### Finding the strain along [11-20] under uniaxial stress that gives TaNbW2Se8 (P-6m2) a chosen volume per atom

We want to know at which strain along [11-20] under uniaxial stress the volume per atom of TaNbW2Se8 (P-6m2) reaches 21.240 Å³, within 0.010 Å³. We answer this with r2SCAN+D3(BJ) calculations in VASP 6.6.1. Runs are available at -1.5, -1, -0.5 and 0 % and at no other settings.

The first run, at 0 %, gives 21.301 Å³.

The value obtained so far is too high. Since stretching a crystal usually gives it more volume, the next run uses −0.5 %, which gives 21.235 Å³.

With this result inside the tolerance, we stop after two runs.

An interpolation between the runs suggests that the value would be exactly 21.240 Å³ at about −0.462 %.